At what biaxial strain in the (0001) plane is the density of NaTaN2 (R-3m) equal to 7.8 g/cm³, within 0.1 g/cm³? PBEsol calculations in Quantum ESPRESSO 7.5 give the answer. Runs are possible only at the following settings: 0, +1.5, +3 and +4.5 %.

First run: 0 %, result 8.1 g/cm³.

So far the result is too high. Because stretching a crystal usually lowers its density, the search moves to +3 %, which gives 7.8 g/cm³.

This meets the target of 7.8 g/cm³ within the tolerance, and the search ends after two runs.